## Selection from crystals that contain yttrium for a given density

Which of 13 crystals that contain yttrium has a density of 6.76 g/cm³, within 0.20 g/cm³? Density is calculated one candidate at a time with PBEsol in VASP 6.6.1. Known mean atomic mass of the candidates:

```
candidate         structure  mean atomic mass (u)
Y2AlGa3In2O12            R3                  41.8
Y3GaN4                P-4m2                  49.1
YTlSn2O6              I-42m                  62.7
YPt2Si2              I4/mmm                 107.0
YBi2ClO4             P4/mmm                  75.8
YAlN2                    Pm                  36.0
Li2YSbTe4              P2/m                  91.9
YSc5N6                 P2/m                  33.1
YFe2B2               I4/mmm                  44.4
YFeNi3Cu              P-6m2                  64.1
CsYSn2O6              I-42m                  55.5
YPtBi          half-Heusler                 164.3
YAlInN3                I4mm                  45.5
```

The choice is guided by earlier results for crystals that contain yttrium: where the mean atomic mass is higher, the density is mostly higher.

1. YPtBi first: 11.14 g/cm³.
2. This is too high, so a crystal with a lower mean atomic mass is taken next: YBi2ClO4, whose mean atomic mass is 75.8 u. It gives 7.71 g/cm³.
3. Linear estimate from the last two results: mean atomic mass about 51.3 u. Closest remaining is Y3GaN4, at 49.1 u, giving 5.08 g/cm³.
4. The last two results, joined by a straight line, reach the target at a mean atomic mass of approximately 66.2 u. The next candidate is therefore YFeNi3Cu (64.1 u), giving 7.90 g/cm³.
5. By a straight line through the last two points, the target lies near 58.0 u in mean atomic mass. CsYSn2O6 (55.5 u) is nearest and gives 6.83 g/cm³.

That meets the target. The search ends with this crystal after five runs.